Search among crystals of four elements for a crystal with a set volume per atom

It is to be found which of 16 crystals of four elements reaches a volume per atom of 13.5 Å³ to within 0.7 Å³. For this, LDA calculations in VASP 6.6.1 are run on one candidate at a time. The following table gives the mean atomic mass, already known, for each candidate.

```
candidate   structure  mean atomic mass (u)
PtIrWMo          Pmmm                 166.8
Ti2Ru2AsP         P-6                  67.3
AlGa2Ag3O6       C2/m                  48.8
BiSb3Te4S2         Cm                 114.9
Nb3V2CN4         R-3m                  44.9
Zn6P3Br2Cl       P31m                  56.7
LaYBi2Se4      P4/mmm                 120.2
NaLaTi2O6      P4/mmm                  35.4
ZnCdW2O8           P2                  56.1
MnAgPtSn        F-43m                 119.1
ZnIn2Se2S2       Cmm2                  73.9
GaInAg2Te4       Ama2                 113.8
Li3ZnPt3Sn       Pmm2                  98.8
VW2MoSi8       P4/mmm                  61.6
TaAl5Si2C4      P-3m1                  35.0
ZrHf2SiO8        Amm2                  50.4
```

Earlier results for crystals of four elements show that those with a higher mean atomic mass mostly have a larger volume per atom. This trend is used to guide the choice of candidates.

A first calculation was made for NaLaTi2O6, giving 11.3 Å³. To bring the result up, a candidate with a higher mean atomic mass is needed. The next calculation is for Nb3V2CN4, with a mean atomic mass of 44.9 u, and gives 9.6 Å³. With Nb3V2CN4, the result moved in the wrong direction, contrary to the rule of thumb. The mean atomic mass alone is evidently not decisive, and the search was carried on. Since the result was too low, VW2MoSi8 was chosen next for its higher mean atomic mass of 61.6 u. A value of 13.0 Å³ was obtained. This crystal is therefore taken to be the one sought, and the search is concluded after three runs.